# Determination of the biaxial strain in the (001) plane that yields a prescribed minimum direct gap in GaIn3N4 (C2/m)

For GaIn3N4 (C2/m), the biaxial strain in the (001) plane giving a minimum direct gap of 0.887 eV within 0.007 eV is searched for, using PBEsol as implemented in VASP 6.6.1. The settings considered here are restricted to -1.6, -0.8, 0 and +0.8 %.

Starting at -1.6 %, the calculation gives 1.036 eV. The first calculation used the setting at one end of the range and gave a value above the target. The search was accordingly restricted to the remaining side, where -0.8 % yielded 0.993 eV.

A linear estimate from the last two runs places the target near +1.17 %. The closest setting available is +0.8 %, and it yields 0.888 eV. With this value, the target of 0.887 eV is met within the tolerance, so the search was ended after three runs.